Our goal is a work function of 5.15 eV, within 0.05 eV, among 15 films with (110) faces. We run PBEsol in VASP on one candidate at a time.

Earlier calculations give the mean nearest-neighbour distance for each of the candidates, as listed below.

| candidate | crystal structure | film | mean nearest-neighbour distance (Å) |
|---|---|---|---|
| Co3Pd2(110) | I4/mmm | 7.4 Å | 2.407 |
| LuAlNiRe(110) | F-43m | 6.7 Å | 2.605 |
| ScTaAlGa(110) | Pmm2 | 9.4 Å | 2.731 |
| HfCoSi(110) | half-Heusler | 4.0 Å | 2.278 |
| GaN(110) | – | 8 Å, Ga at the surface | 2.034 |
| LiCdAg2(110) | Heusler | 4.6 Å | 2.802 |
| AlCo2Pt(110) | Pmmm | 4.3 Å | 2.461 |
| Zn2Pb3Bi5(110) | – | 12 Å, Zn at the surface | 3.231 |
| Zr3AlSi2(110) | – | 10 Å, Al at the surface | 2.702 |
| ZnGaNi2(110) | P4/mmm | 8.1 Å | 2.419 |
| Al2In3N5(110) | – | 8 Å, Al at the surface | 2.109 |
| CuPtO2(110) | Pmna | 6.6 Å | 1.917 |
| VCo2Sn(110) | Heusler | 8.4 Å | 2.386 |
| BeOs2Si(110) | Heusler | 8.1 Å | 2.446 |
| Al2CoRu(110) | Heusler | 8.2 Å | 2.486 |

Among films with (110) faces, a larger mean nearest-neighbour distance mostly goes with a smaller work function, according to earlier results. That helps us decide which candidate to try.

First we calculate LuAlNiRe(110) and get 3.91 eV.

That is too low, so we move to a crystal with a smaller mean nearest-neighbour distance: CuPtO2(110), at 1.917 Å. It gives 5.12 eV.

This is the one we were looking for, found after two runs.